Searching among crystals that contain indium for a chosen band gap

The task is to pick out, from 11 crystals that contain indium, one that has a band gap of 0.51 eV within 0.03 eV. We calculate the band gap for a single candidate at a time with rev-vdW-DF2, run in VASP. It is important to know that the atomic positions and cell shapes came from an earlier relaxation with PBE+D3(BJ).

We already know the mean atomic mass for all candidates, and it is listed below.

```
candidate    structure  mean atomic mass (u)
AlIn3Se4          P3m1                 85.92
InS               C2/m                 73.44
InSbTe2Se           Cm                114.15
In2Te3            R-3m                122.49
GaIn3S4             Cm                 67.80
GaIn3Se4          P3m1                 91.26
GaInSe2            R3m                 85.62
Ga7InTe3Se5       P3m1                 86.28
InS              P-6m2                 73.44
In2Te3            C2/m                122.49
Ga2In2TeSe3        R3m                 91.70
```

To choose among the candidates, we rely on earlier results for crystals that contain indium. In those, a higher mean atomic mass has mostly been accompanied by a smaller band gap.

The first candidate is AlIn3Se4, and the calculation gives a band gap of 0.63 eV. This is too high, so we next try a crystal with a higher mean atomic mass: Ga2In2TeSe3, whose mean atomic mass is 91.70 u. It gives 0.00 eV. A linear estimate from the last two results gives a mean atomic mass of about 87.02 u. The closest remaining candidate is Ga7InTe3Se5, at 86.28 u. The result is 0.17 eV. This is where the search finishes, and it finishes without finding the crystal we wanted. From what we have learned so far, and following the rule behind the search, its mean atomic mass ought to fall between 85.92 u and 86.28 u. None of the remaining candidates has a mean atomic mass in that interval, so no further runs are needed. For reference, the best result came from AlIn3Se4, at 0.63 eV.